This search goes through 11 crystals that contain indium, one at a time, until one shows a band gap of 1.8 eV within 0.1 eV. Method: PBE in PySCF. Geometries come from an earlier relaxation with PBEsol. The table gives the mean atomic mass of each candidate, known in advance.

```
candidate   structure  mean atomic mass (u)
AlInSbP           R3m                 73.63
AlIn4AsP4         R3m                 68.51
ScAlInN3         P3m1                 38.13
GaInSbN          Pmm2                 80.08
AlIn3N4          P3m1                 53.43
AlIn3P4         P-4m2                 61.92
Al3In2As5       I-4m2                 68.52
YScInN3          P3m1                 48.45
Sc3Ga2InN6       P2/m                 39.43
Sc2AlInN4      P4/mmm                 35.97
GaIn2SbAs2       P3m1                 95.16
```

For crystals that contain indium, earlier calculations found a smaller band gap mostly where the mean atomic mass is higher. The next candidate is picked on that basis.

First candidate: YScInN3, with a band gap of 1.2 eV. That is below the target, so the next candidate should have a lower mean atomic mass: ScAlInN3, whose mean atomic mass is 38.13 u. It gives 1.7 eV. That matches the target of 1.8 eV within the tolerance. Search done after two runs.